## Which of the silver-doped crystals has the wanted substitution energy

We look for a crystal with a substitution energy of 1.7 eV, allowing 0.1 eV, among 11 silver-doped crystals. One candidate at a time is calculated with PBEsol in the unnamed plane-wave code. Previous calculations provide the distance to the site's neighbours of each candidate. They are listed in the table below.

```
candidate	crystal structure	defect	mean distance to neighbours (Å)
BiFeO3	R3c	Ag-doped, cell of 30 atoms	2.49
AlPt	P2_13	Ag-doped, cell of 32 atoms	2.67
CdCu2SnTe2Se2	Fmm2	Ag-doped, cell of 32 atoms	2.65
LiCdPt6	P4/mmm	Ag-doped, cell of 32 atoms	2.79
GeO2	P4_12_12	Ag-doped, cell of 24 atoms	1.95
Cd3Hg3Te4Se2	P3m1	Ag-doped, cell of 36 atoms	2.68
MgIn2S4	spinel	Ag-doped, cell of 28 atoms	2.47
FePt3	P4/mmm	Ag-doped, cell of 32 atoms	2.75
Ir3Mo	P6_3/mmc	Ag-doped, cell of 24 atoms	2.75
ZnS	zinc blende	Ag-doped, cell of 54 atoms	2.44
MnAl2FeRh4	P4/mmm	Ag-doped, cell of 32 atoms	2.62
```

Earlier data on silver-doped crystals show a tendency that helps here. Those with a larger distance to the site's neighbours mostly have a lower substitution energy, and the next candidate is chosen accordingly. The first candidate is Ag-doped LiCdPt6, with a substitution energy of 0.8 eV. The value is too low. A smaller distance to the site's neighbours should help, so Ag-doped Cd3Hg3Te4Se2 (2.68 Å) is next. Its result is 1.3 eV. A linear estimate from the last two results places the target near a distance to the site's neighbours of 2.59 Å. The closest remaining candidate is Ag-doped MnAl2FeRh4, at 2.62 Å. It gives 1.7 eV. That is within the tolerance of the target, and this crystal is the one we wanted.